## Selecting the biaxial strain in the (001) plane for a given strain normal to the plane in TiSn3Se2S6 (Cm)

At which biaxial strain in the (001) plane does the strain normal to the plane of TiSn3Se2S6 (Cm) come to 1.0 %, within a tolerance of 0.1 %? Calculations with PBEsol, carried out in VASP, are used to answer this. Runs were possible at -2.4, -1.2, +1.2 and +2.4 % only, and the discussion below is confined to these settings.

At +1.2 %, the initial calculation yields a value of −0.6 %. At −2.4 %, the calculation gives 1.2 %. This setting was selected because the preceding value was too low and because a crystal that is stretched in a plane usually gets thinner across it.

With the target bracketed by the runs at −2.4 % and +1.2 %, the next setting, −1.2 %, is taken from between them. It yields 0.6 %. No available setting reproduces the target of 1.0 % within the tolerance. The target lies between the results for the neighbouring settings −2.4 % and −1.2 %, yet neither is sufficiently close. The nearer of the two is −2.4 %, with 1.2 %, and a linear interpolation between the two results reaches the target at approximately −2.0 %.